**A target band gap among crystals of four elements**

This workflow searches 9 crystals of four elements for one whose band gap equals 3.37 eV to within 0.10 eV, calculating candidates one after another with RPBE in VASP 6.6.1. The structures used here were relaxed beforehand with r2SCAN, a separate method from the one used for the properties.

For all candidates the mean atomic mass is known in advance, as the following table shows.

\begin{tabular}{lrr}
\hline
candidate & structure & mean atomic mass (u) \\
\hline
TaNb5As3P3 & Cm & 80.3 \\
KCa4AsO3 & P-6m2 & 35.8 \\
Ta2Nb3C2N3 & Amm2 & 70.7 \\
BaZr2PbO6 & I-42m & 62.3 \\
CaZr2PbO6 & I-42m & 52.6 \\
Cs3KNa4Se4 & P-43m & 70.5 \\
CsKNa2Se2 & P-4m2 & 62.7 \\
Ba3ZrTi2O9 & Pmm2 & 49.5 \\
SrZr2PbO6 & I-42m & 57.3 \\
\hline
\end{tabular}

In earlier results for crystals of four elements, crystals whose mean atomic mass is higher mostly have a band gap that is smaller, which serves as a guide for the selection.

The first calculation, for Cs3KNa4Se4, yields 1.76 eV.

Since the result lies below the target, a crystal with a lower mean atomic mass is taken next: CaZr2PbO6, at 52.6 u, which gives 3.43 eV.

This crystal is therefore the one the search was looking for, and the search ends after two runs.